Which of 11 crystals of space group I-4m2 that contain carbon has an elastic constant C11 of 210 GPa, within 20 GPa? The elastic constant C11 is calculated for one candidate at a time with PET-OMAD-S in UPET 0.3.1. For each candidate, the formation energy is already known from earlier calculations:

| candidate | formation energy (eV/atom) |
|---|---|
| ZrTa3Si4C8 | 0.10 |
| Hf2Ti2CN | -1.01 |
| Si2GeSnC2 | 0.40 |
| Si3GeC2 | 0.11 |
| TiMoC | -0.44 |
| VMoC | -0.26 |
| Nb2Ge2SnC | 0.23 |
| GeSn3C2 | 0.67 |
| Hf4CN2 | -1.45 |
| Ge3Pb5C2 | 0.86 |
| VWC | -0.21 |

The choice is guided by a trend seen in earlier results for crystals of space group I-4m2 that contain carbon: those with a higher formation energy mostly show a lower elastic constant C11. The first candidate is GeSn3C2, with an elastic constant C11 of 145 GPa. The result is below the target. The next candidate, Si2GeSnC2, has a lower formation energy of 0.40 eV/atom and gives 204 GPa. Since the value is within the tolerance, this crystal is the answer, and no further crystals need to be checked.